The question is at which pressure the density of states near the Fermi level of LuYZrTa (Pmm2) reaches 1.017 states/eV per atom, to within 0.007 states/eV per atom. We answer it by calculation with PW91 in GPAW. Before these calculations, the structures had been relaxed with a different method, r2SCAN. It is worth stating the constraint explicitly: the only settings available for runs are 0, 2, 4 and 8 GPa.

At 0 GPa, the starting point, the result is 1.067 states/eV per atom.

With the first run at one end of the range and its value too high, there is only one direction left to search. 4 GPa comes next and yields 0.977 states/eV per atom.

A linear estimate from the last two runs puts the target at roughly 2.2 GPa. The nearest setting is 2 GPa, which gives 1.016 states/eV per atom.

That lies within the tolerance of the target, so the search ends here.